Using SevenNet-l3i5 in SevenNet, we vary the pressure for La2TiRuO6 (P4/mmm) until its lattice parameter c comes to 7.7891 Å, within 0.0070 Å. Only the settings 0, 2, 4, 6 and 8 GPa are available for runs.

At 2 GPa, the first result is 7.8200 Å. The current result is too high. We know that pressure usually shortens the lattice parameters, so we move to 4 GPa, and the value there is 7.7876 Å. That is within the tolerance, which ends the search after two runs. If we interpolate between the runs, 7.7891 Å itself corresponds to about 3.91 GPa.